We look among 11 crystals that contain caesium for one whose band gap is 1.7 eV, to within 0.2 eV. Each candidate is calculated separately with rSCAN in VASP. The crystal structures were relaxed beforehand with r2SCAN, a different method from the one used here.

The table lists the known mean atomic mass of each candidate.

```
candidate    structure  mean atomic mass (u)
Cs2NaYBr6        Fm-3m                 85.71
CsLaPb2O6       P4/mmm                 78.22
Cs4CdNi3F12       R-3m                 52.41
CsRbNi2Cl6       P-6m2                 54.85
CsLiS         P6_3/mmc                 57.30
Cs2NaYCl6        Fm-3m                 59.04
CsNiCl3       P6_3/mmc                 59.59
Cs2NaYF6         Fm-3m                 49.17
Cs2PdC2          P-3m1                 79.25
Cs2PdCl6         Fm-3m                 64.99
CsKAl2F8         P-4m2                 31.50
```

In earlier results for crystals that contain caesium, mean atomic mass and band gap mostly move in opposite directions: a higher mean atomic mass, a smaller band gap. That tells us where to look.

We start with CsNiCl3, which gives 2.2 eV. Since that is too high, we pick a crystal with a higher mean atomic mass, namely Cs2PdCl6 at 64.99 u. It gives 1.6 eV. This is the crystal that was sought, with a value matching 1.7 eV.